### Controlling the density of Ga7As6P (R3m) by biaxial strain in the (0001) plane

For Ga7As6P (R3m), we seek the biaxial strain in the (0001) plane at which the density comes to 5.185 g/cm³ within 0.020 g/cm³, using PBE calculations in VASP. Calculations are available only at -3.6, -2.4, -1.2 and 0 %, so the answer must be chosen from these settings.

The first run, at -2.4 %, gives 5.121 g/cm³. Because stretching a crystal usually lowers its density, a value that is too low calls for a move to -3.6 %. That setting gives 5.220 g/cm³. With 5.185 g/cm³ lying between the results for the adjacent settings -3.6 % and -2.4 %, and neither result within the tolerance, no setting qualifies. The result for -3.6 %, 5.220 g/cm³, is the closest. Linear interpolation suggests about -3.2 % as the setting that would reach the target.